# Search for the biaxial strain in its plane that yields a specified electron affinity in BiSbTe3 (single layer)

Calculations with PBE+D3, performed in CP2K, are used to find the biaxial strain in its plane that brings the electron affinity of BiSbTe3 (single layer) to 4.65 eV within 0.05 eV. The settings accessible to the calculations are restricted to -3, -1.5, 0, +1.5 and +3 %.

Starting at -1.5 %, the calculation yields 4.20 eV. With the value too low and the direction of change not yet known, a second setting, 0 %, is tried. This gives 4.43 eV. Assuming a linear dependence between the last two points, the target would be reached at about +1.4 %. At +1.5 %, the nearest setting available, 4.65 eV is obtained. The result therefore agrees with the target of 4.65 eV within the tolerance, so no further runs were made. In total, three runs were required.